It is to be determined which of 9 crystals of space group P-4m2 reaches a minimum direct gap of 2.46 eV, with a tolerance of 0.10 eV. The calculations are run one candidate at a time in VASP 6.6.1, with r2SCAN. Prior to these calculations, the structures were relaxed with PBE.

The mean atomic mass is already known for each candidate and is listed below.

```
candidate,mean atomic mass (u)
Cs2Pb2I3Cl3,116.73
ZrTiS4,44.56
AlGa2InSb4,96.04
MgZnO2,30.42
HgCdTe2,142.05
ZrTiSe4,75.83
Zn2SeS,60.45
YTaO4,55.64
ZrTiO4,33.85
```

For crystals of space group P-4m2, earlier results indicate that the minimum direct gap is mostly smaller when the mean atomic mass is higher. This trend was applied when selecting candidates. For Cs2Pb2I3Cl3, the first candidate, a minimum direct gap of 2.24 eV is calculated. Since the value is too low, a lower mean atomic mass is looked for. AlGa2InSb4 (96.04 u) is chosen and gives 0.23 eV. For AlGa2InSb4, the value moved away from the target, contrary to the rule of thumb. The mean atomic mass is therefore not the only factor, and the search goes on. With the result below the target, MgZnO2 is calculated next, as its mean atomic mass of 30.42 u is lower. This yields 2.40 eV. This crystal matches the target of 2.46 eV within the tolerance and is taken as the result of the search.